Which of the 11 crystals that contain silicon has a formation energy of -0.62 eV/atom, within 0.09 eV/atom? We calculate the formation energy of one candidate after another with MACE-MPA-0 in MACE 0.3.16. The following table gives the volume per atom of every candidate, as found in earlier calculations.

```
candidate           volume per atom (Å³)
HfSiSn2O8 (C2/m)                   11.33
NiPd3Pt2Si2Ge (Pm)                 14.33
CoPtSi2 (Pmc2_1)                   13.44
BaSi2 (P6/mmm)                     25.65
HfNbSiGeO8 (Cm)                    11.89
V6NiSi (P-4m2)                     12.60
YCo4Si (P-6m2)                     13.81
Si5C (P3m1)                        17.05
SnSiO4 (Pmmm)                      10.43
Hf2SiSnO8 (P-1)                    10.46
TiSi2GeO8 (Immm)                    9.06
```

Earlier results for crystals that contain silicon show that those with a larger volume per atom mostly have a higher formation energy, and we use this to guide the choice of the next candidate. We start with SnSiO4 and obtain a formation energy of -2.07 eV/atom. As this falls short, the next choice is Si5C, whose volume per atom of 17.05 Å³ is larger, and its result is 0.25 eV/atom. Drawing a straight line through the last two results, we expect the target near a volume per atom of 14.57 Å³. The closest remaining candidate is NiPd3Pt2Si2Ge (14.33 Å³), which yields -0.61 eV/atom. We have therefore found the crystal in question and can stop here.